The task is to find, among 10 crystals with the zinc-blende structure, a crystal whose lattice parameter a is 5.572 Å, within 0.040 Å. Each candidate is calculated in turn with GFN1-xTB as implemented in tblite 0.8.0.

The following table gives the mean atomic mass, which is known for all candidates.

```
candidate  mean atomic mass (u)
BeTe                      68.31
AgBr                      93.89
CuCl                      49.50
TiC                       29.94
AlAs                      50.95
AgI                      117.39
AgCl                      71.66
BiTe                     168.29
InAs                      94.87
GeSn                      95.67
```

Earlier results for crystals with the zinc-blende structure show a tendency for the lattice parameter a to be larger when the mean atomic mass is higher. This is used to guide the selection. A first calculation for AgCl yields 6.050 Å. Since the result is too high, the next candidate should have a lower mean atomic mass. We choose CuCl, with 49.50 u, and obtain 5.508 Å. From the last two results, a linear estimate suggests a mean atomic mass of about 52.12 u. We therefore calculate AlAs, whose mean atomic mass of 50.95 u is the closest left, and obtain 5.577 Å. No further crystals need to be examined, since this one meets the target within the tolerance.